The task: find the share of Zn replaced by Mg at which Zn3CdTe4 (Pm) has a formation energy of −0.712 eV/atom, within 0.020 eV/atom. We calculate with PBEsol in the unnamed code. The answer has to come from a fixed set of settings, because runs are possible only at 0, 33.3, 66.7 and 100 %.

At 0 %, our first run yields −0.381 eV/atom.

Our first choice is the setting at one end of the range, and the result is too high. Only one side is left to search. We continue with 66.7 %, which gives −0.593 eV/atom.

The value approaches the target but does not reach it. At 100 %, further along, we get −0.713 eV/atom.

With this value inside the tolerance, the search is complete after three runs.

Exactly −0.712 eV/atom corresponds, by interpolation between the runs, to about 99.7 %.